**Finding the thickness of a film with (10-10) faces that gives Cu2Ag (P-3m1) a chosen surface energy**

For Cu2Ag (P-3m1), we search for the thickness of a film with (10-10) faces that gives a surface energy of 1.28 J/m² within 0.01 J/m². The calculations use PBEsol in VASP. The available settings are 4.7, 7, 9.3 and 11.7 Å, and no others.

At 7 Å, the first run yields 1.38 J/m². To find the direction from a value that is too high, we add a run at 4.7 Å, which yields 1.43 J/m². The direction is wrong. At 9.3 Å, on the opposite side, the result is 1.33 J/m². Continuing in the same direction, we calculate at 11.7 Å and get 1.28 J/m². The result meets the target within the tolerance, and the search stops after four runs.